**GaSe (R3m): strain along [1-100] under uniaxial stress required for a given mean nearest-neighbour distance**

Task: find the strain along [1-100] under uniaxial stress at which the mean nearest-neighbour distance of GaSe (R3m) reaches 2.4974 Å, within 0.0005 Å. Calculations use rVV10 in the unnamed plane-wave code. Runs can only be made at the following settings: -2, -1, 0, +1 and +2 %.

Starting at 0 %, the result is 2.4960 Å. Status: the value is too low. It is known that stretching a crystal usually moves its atoms apart. Setting +2 % lies on the side this indicates, and its result is 2.4987 Å. By a linear estimate the target lies at about +1.0 %. The nearest setting, +1 %, is run next and gives 2.4973 Å. This agrees with the target within tolerance, which ends the search.